Question: which of 12 crystals of space group R3m has a band gap of 0.5 eV, within 0.1 eV? The band gap is calculated for one candidate at a time with HSE06 in VASP.

Known mean nearest-neighbour distance per candidate, taken from previous calculations:

| candidate | mean nearest-neighbour distance (Å) |
|---|---|
| GaInS2 | 2.551 |
| GaHgSbTe | 2.684 |
| MgCdSe2 | 2.597 |
| Ga4CdSb4Se | 2.617 |
| CuSiAsS | 2.219 |
| CuSiBiS | 2.320 |
| ZnS | 2.352 |
| CuSiSbS | 2.291 |
| InGaZnO4 | 1.987 |
| AgAsSe2 | 2.737 |
| SnPbSe2 | 2.880 |
| CuSiPS | 2.168 |

Earlier results for crystals of space group R3m show that a larger mean nearest-neighbour distance mostly goes with a smaller band gap. This guides the choice of the next candidate. First candidate: CuSiAsS, with a band gap of 1.1 eV. A larger mean nearest-neighbour distance should lower the result. Candidate ZnS (2.352 Å) gives 3.3 eV. Contrary to the expected trend, ZnS ends up further from the target. The mean nearest-neighbour distance does not account for everything. A larger mean nearest-neighbour distance should lower the result. Candidate AgAsSe2 (2.737 Å) gives 0.5 eV. This crystal meets the target within tolerance, found after three runs. End of search.